**Matching a wanted surface energy among films with (100) faces that contain vanadium**

There are 10 films with (100) faces that contain vanadium to choose from. We want one with a surface energy of 2.53 J/m², give or take 0.08 J/m². Each candidate is calculated in turn with PBE in VASP 6.6.1. For each candidate, the mean nearest-neighbour distance comes from earlier calculations. They are listed here.

\begin{tabular}{lrrr}
\hline
candidate & crystal structure & film & mean nearest-neighbour distance (Å) \\
\hline
TiVW2N2(100) & Imm2 & 8.4 Å & 2.0584 \\
VAlO4(100) & I-4m2 & 5.5 Å & 1.7733 \\
TaV(100) & P2\_1/m & 11.0 Å & 2.6223 \\
VMnP(100) & P4/nmm & 3.5 Å & 2.3864 \\
VO2(100) & rutile & 4.6 Å & 1.8027 \\
VCoSi(100) & Pnma & 6.0 Å & 2.3152 \\
TiVSi3Ge(100) & C2 & 8.3 Å & 2.4892 \\
TiVO4(100) & P-42\_1m & 9.2 Å & 1.8300 \\
NbVO5(100) & Pmn2\_1 & 7.4 Å & 1.7391 \\
VCo2NiSi2(100) & Pmn2\_1 & 5.4 Å & 2.2789 \\
\hline
\end{tabular}

The choice follows a trend seen in earlier results for films with (100) faces that contain vanadium. In these crystals, the surface energy mostly rises with the mean nearest-neighbour distance. A larger mean nearest-neighbour distance usually means a higher surface energy.

1. The first candidate is VCo2NiSi2(100). Its surface energy comes out at 2.29 J/m².
2. To bring the value up, we need a larger mean nearest-neighbour distance. VMnP(100) has 2.3864 Å and gives 2.19 J/m².
3. VMnP(100) breaks the rule of thumb. Its result is further from the target. Other things besides the mean nearest-neighbour distance matter. The search continues. To bring the value up, we need a larger mean nearest-neighbour distance. TiVSi3Ge(100) has 2.4892 Å and gives 1.74 J/m².
4. The result for TiVSi3Ge(100) moved away from the target, against the rule of thumb. So the mean nearest-neighbour distance is not all that counts. The search goes on. To bring the value up, we need a larger mean nearest-neighbour distance. TaV(100) has 2.6223 Å and gives 2.58 J/m².

That matches the target of 2.53 J/m². The search ends here, after four runs.